Which share of Au replaced by Ag gives CsAuO (I4/mmm) a volume per atom of 27.00 Å³, within 0.01 Å³? Runs with PBE+D3(BJ) in SIESTA 5.4.2 settle it. Calculations can be done at 0, 25, 50, 75 and 100 % and at no other setting.

A run at 0 % yields 26.79 Å³.

Starting at the extreme setting left a value that is too low. Every remaining setting lies on one side. The next run uses 50 % and gives 26.96 Å³.

The direction holds, so the next run continues to 75 %. It gives 26.99 Å³.

The result lies within the tolerance, so no further run is needed.